The aim was to find the share of In replaced by Ga at which the band gap of ScInN2 (R-3m) reached 2.31 eV, within 0.02 eV. This was determined by calculations with r2SCAN in the unnamed code. Structural relaxation had been carried out separately, with PBEsol, prior to these calculations. Runs were possible only at the following settings: 0, 33.3, 66.7 and 100 %.

The first run, at 66.7 %, gave 2.06 eV. This was lower than the target. A single result did not show in which direction to move, so the calculation was repeated at 33.3 %, which gave 2.21 eV. The last two results, joined by a straight line, pointed to roughly 11 %. Since 0 % was the nearest available setting, the run was made there, giving 2.31 eV. The run at 0 % gave 2.31 eV, which met the target of 2.31 eV, so the search concluded after three runs.